Using GPAW 26.7.0 with HSE06@PBE, a series of runs is made to locate the share of Ga replaced by Al at which the band gap of Ga3In2As5 (C2) matches 0.768 eV to within 0.050 eV. The crystal structures were relaxed beforehand with PBEsol, a different method from the one used for the values here. The set of permitted settings is limited to 0, 33.3, 66.7 and 100 %, and any run must use one of these.

Starting at 66.7 % yields 1.427 eV.

This is above the target, and a single run does not show which way to move, so a second run is made at 33.3 %. It gives 1.113 eV.

Still short of the target, though heading the right way, so the next run goes on to 0 %. The result is 0.784 eV.

This is within tolerance of the target, so the search ends here.